For MgF2 (rutile), the pressure that brings the band gap to 6.85 eV within 0.01 eV was sought through calculations with PBEsol in the unnamed code. Calculations can be performed only at the following settings: -1, 0, 0.3, 0.7, 1.5, 3, 5, 7.5 and 10 GPa.

At 3 GPa, the first calculation yielded 7.08 eV. As the value was too high and the direction of change was not yet known, a second run was made at 1.5 GPa. It gave 6.99 eV. A straight line through the last two runs reaches the target at about -0.83 GPa. The nearest available setting, -1 GPa, gave 6.82 eV.

The results at -1 GPa and 1.5 GPa bracket the target. At 0.3 GPa, between them, 6.91 eV was obtained. As the target is bracketed by -1 GPa and 0.3 GPa, the next calculation was carried out at 0 GPa, which gave 6.89 eV. No setting was found to meet the target. Results for -1 GPa and 0 GPa, which are adjacent among the available settings, enclose 6.85 eV, yet both lie outside the tolerance. Linear interpolation places the target near -0.57 GPa. The closest result, 6.82 eV, was obtained for -1 GPa.